### Looking through crystals with the cubic perovskite structure for a wanted volume per atom

Which of 16 crystals with the cubic perovskite structure has a volume per atom of 26.05 Å³, within 0.50 Å³? The volume per atom is calculated with PET-MAD-S 1.6 in UPET, one candidate at a time. The mean atomic mass of each candidate is already known:

```
candidate  mean atomic mass (u)
CsSrF3                    55.50
BaCuF3                    51.57
BaZrSe3                   93.09
CsZnF3                    51.06
KCaF3                     27.23
BaTaO3                    73.26
KZnF3                     32.29
CaZrO3                    35.86
KMgF3                     24.08
RbMgF3                    33.35
GeSnO3                    47.87
SrSnS3                    60.50
LaYO3                     55.16
SrSnO3                    50.87
KPtF3                     58.23
KTaSe3                    91.39
```

For crystals with the cubic perovskite structure, a higher mean atomic mass has mostly gone with a larger volume per atom in earlier results. This guides the choice here. The first crystal calculated is LaYO3, giving 15.65 Å³. Since the last result is too low, tried BaZrSe3 (a higher mean atomic mass, 93.09 u) and got 29.02 Å³. The last two results, joined by a straight line, meet the target at a mean atomic mass of about 84.66 u. Of the remaining crystals, KTaSe3 (91.39 u) is closest. It gives 26.23 Å³. This crystal meets the target of 26.05 Å³. Search ended after three runs.